# Finding the biaxial strain in the (001) plane at which Ti3PdSi4 (Pm) has a desired density

To establish the biaxial strain in the (001) plane at which the density of Ti3PdSi4 (Pm) equaled 5.127 g/cm³ to within 0.006 g/cm³, a series of r2SCAN calculations was run in VASP 6.6.1. Only the settings -2, -1, 0, +1 and +2 % were available for the calculations.

The starting point was 0 %, with a result of 5.070 g/cm³. Because stretching a crystal usually lowers its density and the last result was too low, the search proceeded to -1 %. This run gave 5.091 g/cm³. A linear estimate based on the last two runs gave about -2.7 %, and the next calculation was made at the nearest setting, -2 %. It gave 5.124 g/cm³. With this value within the tolerance, the search ended.